# A search among crystals of space group Pmn2_1 for a given minimum optical phonon frequency

A minimum optical phonon frequency of 148 cm⁻¹, within 4 cm⁻¹, is sought among 14 crystals of space group Pmn2_1, calculating the candidates one by one with PET-OMAD-S in UPET 0.3.1.

For each candidate the mean nearest-neighbour distance is known from earlier calculations and appears in the following table.

| candidate | mean nearest-neighbour distance (Å) |
|---|---|
| InPd2Bi | 2.76 |
| Hf2TiNbN4 | 2.17 |
| WMoC | 2.10 |
| GaHO2 | 1.38 |
| IrSbS | 2.45 |
| PdPtSi2 | 2.42 |
| InPd2P | 2.50 |
| HfPtSi2 | 2.57 |
| WBiAs | 2.62 |
| InPt2As | 2.57 |
| LiCuBr2 | 2.44 |
| CuAg2Pb | 2.78 |
| VWC | 2.03 |
| In2PBr | 2.64 |

In crystals of space group Pmn2_1, as earlier results show, the minimum optical phonon frequency mostly falls as the mean nearest-neighbour distance rises, being lower where the mean nearest-neighbour distance is larger, and the choice follows this.

For InPd2P, the first candidate, the minimum optical phonon frequency comes out as 76 cm⁻¹. The result is too low, which points to a smaller mean nearest-neighbour distance. The next candidate is therefore VWC, with a mean nearest-neighbour distance of 2.03 Å, and it gives 123 cm⁻¹. This result is too low, so a crystal with a smaller mean nearest-neighbour distance is taken next: GaHO2, with a mean nearest-neighbour distance of 1.38 Å. It gives 148 cm⁻¹. This is the crystal in question, and no further candidates need be examined.